Using LDA in GPAW 26.7.0, we will calculate the ionisation energy of 14 films with (001) faces one by one until we find one at 6.95 eV, allowing a deviation of 0.10 eV. Before these calculations, the crystal structures had been relaxed with r2SCAN.

Earlier calculations give the band gap of each candidate, listed in the table below.

```
candidate     crystal structure    film  band gap (eV)
Al4GeO8(001)               C2/m  15.2 Å            2.1
CdSb(001)                  Pbca   8.5 Å            0.7
CdCl2(001)                 Pnnm   5.8 Å            2.3
SiGeO4(001)             P-42_1m  16.8 Å            0.9
MgS(001)              rock salt  12.9 Å            2.5
AgCl(001)             rock salt  22.2 Å            0.7
PbSe(001)             rock salt  15.6 Å            0.7
TiO2(001)                  Pbcn   7.3 Å            2.1
Ta2O5(001)                 C2/c  13.4 Å            2.7
Cs2Se(001)                 Pnma  21.4 Å            1.5
Pb2TeSe(001)               C2/m  14.5 Å            0.6
MgSiO3(001)                C2/c   9.8 Å            3.1
AlN(001)              rock salt  10.1 Å            3.5
PbF2(001)                  Pnma  15.3 Å            4.2
```

Since earlier results for films with (001) faces show that a larger band gap mostly comes with a higher ionisation energy, the band gap gives us a hint about where to look. First on the list is CdCl2(001), which gives an ionisation energy of 7.51 eV. The value lies above the target. A crystal with a smaller band gap is therefore next: Al4GeO8(001), whose band gap is 2.1 eV. It gives 6.88 eV. This is the crystal we were looking for, so the search is finished.